Sought is the strain along [001] under uniaxial stress that brings the uniaxial stress of TiN (rock salt) to 5.2 GPa, to within 1.0 GPa, as calculated with r2SCAN+D3(BJ)-ATM in the unnamed plane-wave code. Results can be obtained for -2, -1, +1 and +2 %, and for no other settings.

Run one is made at -1 % and gives -6.5 GPa.

So far the result is too low, and more stretching needs more tensile stress. This points to +2 % as the next setting. It gives 10.8 GPa.

From the last two runs, a linear estimate gives about +1.0 %. Of the settings available, +1 % is nearest: 5.8 GPa.

Since this lies within the tolerance of the target value, no further runs are needed.